# Finding the share of K replaced by Rb that gives KI (rock salt) a chosen lattice parameter a

The lattice parameter a of KI (rock salt) is to be brought to 7.23 Å, within 0.01 Å, by varying the share of K replaced by Rb. Each run is a PET-OMAD-S calculation in UPET. Only the settings 0, 25, 75 and 100 % are available for runs.

First run: 0 %, giving 7.01 Å.

The value from the first run, taken at an end of the range, is too low. This leaves the settings on one side only, and 75 % comes next, giving 7.23 Å. The result is close enough to 7.23 Å, and the search is complete after two runs.